# Tuning GaIn3Sb3As (Pmm2) to a wanted volume per atom by varying the strain along [010] under uniaxial stress

At what strain along [010] under uniaxial stress does GaIn3Sb3As (Pmm2) reach a volume per atom of 31.365 Å³, to within 0.020 Å³? Calculations with PBEsol in VASP can settle this. For this one, runs can be done at -0.8, 0, +0.8 and +1.6 % and nowhere in between.

The run at +1.6 % is the starting point, and it yields 31.668 Å³. The value so far is too high. Since stretching a crystal usually gives it more volume, the next setting to try is +0.8 %, and that gives 31.556 Å³. A linear estimate from the last two runs says about -0.56 %. So the next run is at -0.8 %, the nearest available, giving 31.366 Å³. That is within the tolerance, so the search stops here.